At which biaxial strain in the (001) plane does the volume per atom of Co2NiPt (C2/m) reach 12.021 Å³, within 0.020 Å³? We answer this with PBEsol calculations in VASP 6.6.1. Only the settings 0, +1.2, +2.4 and +3.6 % are available for runs.

The first run, at 0 %, gives 11.736 Å³. It is known that stretching a crystal usually gives it more volume. The value so far is too low, so the next run uses +1.2 %, with a result of 11.876 Å³. The last two runs define a line that meets the target near +2.4 %. Running at +2.4 %, the nearest setting, gives 12.011 Å³. This falls within the tolerance. The search is complete after three runs.